### Finding the share of N replaced by P that gives GaN (zinc blende) a target density

For GaN (zinc blende), the share of N replaced by P is varied until the density comes to 4.325 g/cm³ within 0.100 g/cm³. Runs use the unnamed code with PBE. Runs are possible only at 0, 25, 50, 75 and 100 %.

Run 1 at 50 %: 4.797 g/cm³. The result lies above the target, and a single run gives no direction. The run at 25 % gives 5.285 g/cm³.

Drawing a straight line through the last two runs puts the target at about 74 %. The run at 75 %, nearest to it, gives 4.378 g/cm³. With this result inside the tolerance, the search for 4.325 g/cm³ is complete.

The complete list of runs, in chronological order, is as follows.

```
share replaced (%),density (g/cm³)
50,4.797
25,5.285
75,4.378
```